# Finding the share of Ga replaced by In at which GaAl3N4 (P3m1) reaches a target band gap

This section asks which share of Ga replaced by In gives GaAl3N4 (P3m1) a band gap of 3.306 eV, within 0.090 eV, and answers it with PBEsol calculations in ABINIT. Calculations can be done at 0, 33.3, 66.7 and 100 % and at no other setting.

A first calculation at 66.7 % yields 2.071 eV.

Too low as it stands, the result leaves the direction open, so a second run is made at 33.3 %, giving 2.702 eV.

A straight line through the last two runs reaches the target at about 1 %. The nearest setting available is 0 %, which gives 3.312 eV.

With this value the target of 3.306 eV is met, and no further run is needed.

The following table gives each of these runs in order of execution.

<table>
<tr><th>share replaced (%)</th><th>band gap (eV)</th></tr>
<tr><td>66.7</td><td>2.071</td></tr>
<tr><td>33.3</td><td>2.702</td></tr>
<tr><td>0</td><td>3.312</td></tr>
</table>